At which biaxial strain in the (001) plane does Sn (diamond) have a volume per atom of 35.314 Å³? A deviation of up to 0.080 Å³ is accepted. The search uses MACE-MPA-0 calculations run in MACE. The set of accessible settings is limited to -3, -1.5, 0, +1.5 and +3 %.

The first run is made at 0 %. It gives 35.798 Å³. The current value is too high. It is known that stretching a crystal usually gives it more volume. The next setting is chosen on that basis. The run uses -3 %. It gives 34.875 Å³. A linear estimate from the last two runs gives about -1.6 %. The closest setting available is -1.5 %. The run there gives 35.359 Å³. The target of 35.314 Å³ is met within the tolerance. The search stops here.